Selection of a crystal by volume per atom from crystals that contain sulfur

The aim was to find which of 11 crystals that contain sulfur had a volume per atom of 21.573 Å³, within 0.300 Å³. The volume per atom was calculated for one candidate at a time with revPBE in SIESTA 5.4.2. The table below gives the known mean atomic mass of every candidate.

| candidate | structure | mean atomic mass (u) |
|---|---|---|
| Pb2SeS | Pmm2 | 131.4 |
| Ga4TeSe2S | Cm | 74.6 |
| Na2Li2SeS3 | P3m1 | 29.4 |
| Si3SnS8 | C2 | 38.3 |
| BeCd2HgS4 | Pm | 70.3 |
| Sn3TeSeS | Imm2 | 99.1 |
| MgCdSeS | Pmm2 | 61.9 |
| CdBiS2Br | C2/m | 93.1 |
| Zn5Te2Se2S | R3m | 77.2 |
| SrCuSO | Pmmm | 49.8 |
| CdHgSeS | Pmm2 | 106.0 |

The choice of candidates followed a trend seen in earlier results for crystals that contain sulfur: where the mean atomic mass was higher, the volume per atom was mostly larger as well.

1. The search began with CdHgSeS, which gave 29.387 Å³.
2. Above target, so the search moved to a lower mean atomic mass: Si3SnS8 (38.3 u) gave 26.255 Å³.
3. Since the value exceeded the target, Na2Li2SeS3 was chosen for its lower mean atomic mass of 29.4 u. Its result was 21.782 Å³.

This was the crystal sought, and the search for 21.573 Å³ ended after three runs.